Among 16 crystals that contain selenium, we want one whose band gap is 1.494 eV, within 0.200 eV. The band gap is calculated for each candidate in turn, with GLLB-SC in GPAW 26.7.0. Before these calculations, the structures were relaxed with a different method, PBE.

For reference, the known values of mean atomic mass are:

```
candidate              mean atomic mass (u)
MgHg3SeS3 (Pm)                       100.15
Ge2SnTe2Se (P3m1)                     99.69
Pb4Se3S (Pm-3m)                      137.22
MgBeSe2 (P6_3mc)                      47.81
ZnCd3Se4 (Cm)                         89.81
K6TaNbSe16 (C2)                       73.83
HgCdSe2 (C2)                         117.74
Hf2SeSCl4 (P4/mmm)                    76.23
HfSe2 (I-42d)                        112.14
Zn4Te2SeS (P3m1)                      78.47
Cd2TeSe (R3m)                        107.85
SnPb2Te2Se (Imm2)                    144.55
NaLiSe (half-Heusler)                 36.30
MgCd3Se2S2 (Cmm2)                     72.95
NbTl3Se4 (I-43m)                     127.74
Si2SeS3 (C2)                          38.55
```

Among crystals that contain selenium, those with a higher mean atomic mass mostly have a smaller band gap, judging by earlier results. That shapes which candidate we try.

The first candidate is MgCd3Se2S2, and its band gap comes out at 2.452 eV. Above target, so on to ZnCd3Se4, where the mean atomic mass is higher (89.81 u). It gives 1.434 eV. That matches the target of 1.494 eV, and the search ends with this crystal.